# Finding a crystal of chosen maximum zone-centre phonon frequency without LO shift among crystals with the hcp structure

Target: a maximum zone-centre phonon frequency without LO shift of 221.2 cm⁻¹, within 8.0 cm⁻¹, among 12 crystals with the hcp structure. Each candidate is calculated in turn using PET-OMAD-S in UPET 0.3.1. The table sets out the mean nearest-neighbour distance of every candidate, as known from earlier calculations.

| candidate | mean nearest-neighbour distance (Å) |
|---|---|
| Pb | 3.474 |
| Li | 3.052 |
| K | 4.647 |
| Ag | 2.854 |
| Ir | 2.706 |
| Cd | 2.956 |
| Cs | 5.464 |
| Rh | 2.664 |
| Nb | 2.836 |
| Pt | 2.718 |
| Mg | 3.160 |
| Na | 3.717 |

Earlier results suggest that, within crystals with the hcp structure, the maximum zone-centre phonon frequency without LO shift is mostly lower where the mean nearest-neighbour distance is larger. This informs the next choice. Candidate one is Ag: 171.5 cm⁻¹. Too low, so the search moves to a smaller mean nearest-neighbour distance and takes Rh, with 2.664 Å. The result is 243.8 cm⁻¹. By a linear estimate, the target corresponds to a mean nearest-neighbour distance of about 2.723 Å. Of the remaining candidates, Pt is closest at 2.718 Å. Its result is 180.5 cm⁻¹. Below target. Next is Ir, whose mean nearest-neighbour distance is smaller, at 2.706 Å. It returns 202.1 cm⁻¹. Search closed without a match. On the results so far and the rule guiding the search, the wanted crystal should have a mean nearest-neighbour distance between 2.664 Å and 2.706 Å, but none of the untried candidates falls within that range. The nearest result was that of Ir, at 202.1 cm⁻¹.